**The pressure at which CuSn (NiAs type) attains a specified Fermi velocity**

This brief records a search for the pressure that brings the Fermi velocity of CuSn (NiAs type) to 11.635 ×10⁵ m/s, to within 0.009 ×10⁵ m/s, using PBE as implemented in GPAW. The admissible settings are limited to 0, 3, 6 and 9 GPa.

The first run, at 0 GPa, gives 11.450 ×10⁵ m/s. An extreme setting was used for the first run, and the resulting value fell short of the target. The remaining settings all lie on one side of it. Of these, 6 GPa came next and gave 11.575 ×10⁵ m/s.

On a linear estimate from the last two runs, about 8.9 GPa is required. The run at 9 GPa, closest to this, gives 11.629 ×10⁵ m/s. The target is thereby reached within the tolerance, which ends the search after a total of three runs.

The runs described above are collected in the table that follows, ordered as they were performed.

```
pressure (GPa)  mean Fermi velocity (×10⁵ m/s)
0                                       11.450
6                                       11.575
9                                       11.629
```